This study addressed the pressure required for a maximum zone-centre phonon frequency without LO shift of 835 cm⁻¹ in HfB2 (P6/mmm), within 2 cm⁻¹. The maximum zone-centre phonon frequency without LO shift was calculated with PBEsol using VASP. Only the settings 0, 2.5, 5 and 10 GPa were available for the calculations.

The first run, at 0 GPa, gave 823 cm⁻¹.

Since the opening run at an outermost setting fell short of the target, the search continued on the one remaining side, with 2.5 GPa, which yielded 834 cm⁻¹. This met the target of 835 cm⁻¹ within the tolerance, completing the search after two runs.